This memo describes a search among 10 crystals of space group Immm for one with an effective hole mass of 1.54 mₑ, within 0.03 mₑ. Candidates are calculated one by one with PBE in Quantum ESPRESSO 7.5. For each candidate, the minimum direct gap is already known from previous calculations and is listed below.

| candidate | minimum direct gap (eV) |
|---|---|
| NaO | 2.12 |
| TiGe3O8 | 1.63 |
| TiSn3O8 | 1.72 |
| HfSi2SnO8 | 2.30 |
| Hf2GeSnO8 | 1.89 |
| SiGe3O8 | 1.95 |
| Zr3HfO8 | 3.64 |
| YGa4N5 | 0.55 |
| CsO | 1.77 |
| TiSi3O8 | 1.77 |

Previous results for crystals of space group Immm suggest that a larger minimum direct gap is mostly accompanied by a larger effective hole mass. The next candidate is chosen on this basis. For Hf2GeSnO8, the first candidate, the calculated effective hole mass is 1.73 mₑ. With the result too high, a candidate with a smaller minimum direct gap is selected, namely TiSn3O8 at 1.72 eV. It yields 1.63 mₑ. The result lies above the target, so TiGe3O8 is taken next because of its smaller minimum direct gap of 1.63 eV. It gives 1.55 mₑ. This crystal meets the target of 1.54 mₑ within the tolerance and is the one sought.